To find the strain along [001] under uniaxial stress at which TiIrO4 (Cmmm) attains a transverse strain of 0.412 %, within 0.080 %, we performed a series of MACE-MPA-0 calculations with MACE. Since runs are possible only at -2, -1, +1 and +2 %, the answer is restricted to these values.

At -2 %, the initial run gives 0.751 %. It is known that a crystal that is stretched in one direction usually shrinks across it. As the current result was too high, this pointed to -1 % as the next setting, and the run there gave 0.381 %. This is close enough to the target of 0.412 % to fall within the tolerance, which ended the search.